Search among crystals that contain calcium for a prescribed band gap

Which of 11 crystals that contain calcium has a band gap of 1.6 eV within 0.2 eV? To answer this, the band gap was calculated candidate by candidate using PBEsol in VASP.

Earlier calculations give the following values of the mean nearest-neighbour distance for the candidates.

| candidate | mean nearest-neighbour distance (Å) |
|---|---|
| Ca2SeS (P-4m2) | 2.7352 |
| CaZrPd4Bi2 (R-3m) | 2.7882 |
| SrCa (Pmma) | 3.9746 |
| CaMgF4 (P4/mmm) | 2.2131 |
| Ca3Ag3SbAsP (P-6) | 2.7899 |
| BaCaW2O8 (I-4) | 1.9287 |
| Ca2AlAgTe4 (I-42m) | 2.7508 |
| Ca3HfTi2O9 (P-3m1) | 2.0542 |
| CaCl2 (rutile) | 2.7195 |
| BaCa3O4 (C2/m) | 2.3810 |
| Ca2HfGeO6 (P4/mmm) | 2.0592 |

Within crystals that contain calcium, earlier results link a larger mean nearest-neighbour distance to a smaller band gap in most cases. The candidates were chosen on this basis.

The search starts with CaCl2, which gives 5.3 eV. To lower the result, a candidate with a larger mean nearest-neighbour distance was selected: SrCa, with 3.9746 Å. It gives 0.0 eV. The value lies below the target. Ca3Ag3SbAsP, whose mean nearest-neighbour distance is smaller at 2.7899 Å, was calculated next and gives 0.0 eV. Too low. Moving to a smaller mean nearest-neighbour distance, the next candidate is Ca2AlAgTe4 (2.7508 Å), which yields 1.6 eV. The result matches the target of 1.6 eV within the tolerance, so this is the crystal sought.